## Determination of the share of Si replaced by Ge that gives SiS2 (P3_221) a specified mean nearest-neighbour distance

The question considered here is the share of Si replaced by Ge at which SiS2 (P3_221) attains a mean nearest-neighbour distance of 2.1454 Å, with a tolerance of 0.0030 Å. Calculations with PBEsol, carried out in GPAW, are used to answer it. Calculations are available only at 0, 33.3, 66.7 and 100 %.

Starting at 100 %, the calculation gives 2.2415 Å. A value that is too high at the very edge of the range leaves only one direction open. Accordingly, 33.3 % is tried next, with a result of 2.1555 Å. Since the previous step went the right way but fell short, the next setting lies further on, at 0 %. It gives 2.1472 Å. The result meets the target of 2.1454 Å within the tolerance, so the search stops after three runs.